Our target is an effective hole mass of 1.18 mₑ, with a tolerance of 0.03 mₑ. The candidates are 9 crystals of three elements. We compute their effective hole masses one by one with LDA (VWN) in FLEUR MaX-R8.1. The geometries used here come from an earlier relaxation with r2SCAN.

Earlier calculations provide one number per candidate, the band gap. The table shows them.

| candidate | band gap (eV) |
|---|---|
| YAlO3 (cubic perovskite) | 2.8 |
| Si3GeO8 (C2/m) | 3.9 |
| ZrSiC2 (P3m1) | 0.8 |
| Ca3ZnO4 (R-3m) | 3.1 |
| CsGeBr3 (cubic perovskite) | 0.6 |
| Ba3SeO2 (P-3m1) | 1.4 |
| CaMg2Bi2 (P-3m1) | 0.4 |
| GaBP2 (P3m1) | 0.3 |
| ZrSiC2 (P6_3mc) | 0.8 |

Earlier results for crystals of three elements show a trend. Those with a larger band gap mostly have a larger effective hole mass. We use this to guide the choice.

The first candidate is YAlO3. Its effective hole mass comes out as 0.73 mₑ. We are below the target. We therefore move to a larger band gap. The candidate Si3GeO8 has 3.9 eV and gives 1.19 mₑ. The tolerance is met. We have found the crystal after two runs.